The task is to tune the pressure for CeIr5 (P6/mmm) until its lattice parameter a is 5.111 Å, give or take 0.006 Å. Each run is a PBEsol calculation in the unnamed plane-wave code. The setting is limited to a fixed set. It can take 0, 5, 10, 15 and 20 GPa, and nothing in between.

Starting at 0 GPa gives 5.234 Å. The value so far is too high. Since pressure usually shortens the lattice parameters, the next setting is 5 GPa. It gives 5.198 Å. Draw a straight line through the last two points. It hits the target near 17.1 GPa. The next run is at 15 GPa and gives 5.136 Å. A straight line through the last two runs reaches the target at about 19.0 GPa. The nearest available setting is 20 GPa. It gives 5.108 Å. The tolerance is met, and no further run is needed.